# Finding the strain along a shortest lattice vector under uniaxial stress at which WMo3S8 (single layer) reaches a target minimum direct gap

To locate the strain along a shortest lattice vector under uniaxial stress at which WMo3S8 (single layer) attains a minimum direct gap of 1.73 eV within 0.01 eV, we performed PBEsol calculations in GPAW at several settings. Within the present set of calculations, the setting can take only the values 0, +1.5, +3 and +4.5 %, and values in between are not accessible.

At +4.5 %, the starting point of the search, the result is 1.58 eV. With the first run placed at the outermost setting and its result below the target, every remaining candidate lies on one side. The next step is +1.5 %, and it gives 1.73 eV. That is close enough to the target, so the search stops at this point, having taken two runs.